Which of 14 crystals of space group Imm2 has a volume per atom of 28.10 Å³, within 1.00 Å³? Candidates are calculated one by one with PBEsol in VASP 6.6.1.

For all candidates, the mean atomic mass is available beforehand:

| candidate | mean atomic mass (u) |
|---|---|
| LaSmNi2Rh2 | 102 |
| AlIn2Sb2N | 86 |
| Nb2V2CN3 | 43 |
| Mg2Zn2CdTe5 | 93 |
| Sn2Pb3Te3Se2 | 140 |
| Cd5TeSe2S2 | 91 |
| TaNbN2 | 75 |
| CsRbSnIBr5 | 96 |
| Zn3Be2O5 | 29 |
| Ta2RuOs | 163 |
| GaInCu2O4 | 47 |
| Al4B4SbAsP6 | 33 |
| InAu2Sb3 | 146 |
| SrCaBi | 112 |

In earlier results on crystals of space group Imm2, mean atomic masses and volumes per atom mostly rise together: a higher mean atomic mass, a larger volume per atom. That guides the choice. A first run on AlIn2Sb2N returns a volume per atom of 24.43 Å³. Below target, so LaSmNi2Rh2 is chosen for its higher mean atomic mass of 102 u. It yields 16.57 Å³. Mean atomic mass pointed one way, but the result for LaSmNi2Rh2 went the other. The rule of thumb has limits. To bring the value up, the next candidate has a higher mean atomic mass: InAu2Sb3 (146 u). It returns 27.33 Å³. The search ends here, after three runs. This crystal is the one sought.